Sought: the strain along [111] under uniaxial stress that brings the transverse strain of FeCo (CsCl type) to 0.44 %, within 0.04 %. Each run uses EAM in LAMMPS. Only the settings -2, -1, +1 and +2 % are available for calculation, and no values in between can be run.

At +1 %, the first calculation gives −0.22 %.

It is known that a crystal that is stretched in one direction usually shrinks across it. Because the current value is too low, the next run used −1 % and obtained 0.22 %.

The last two runs, joined by a straight line, point to about −2.0 %. At −2 %, the nearest available setting, the result is 0.44 %.

That result is within the tolerance, and the search stops after three runs.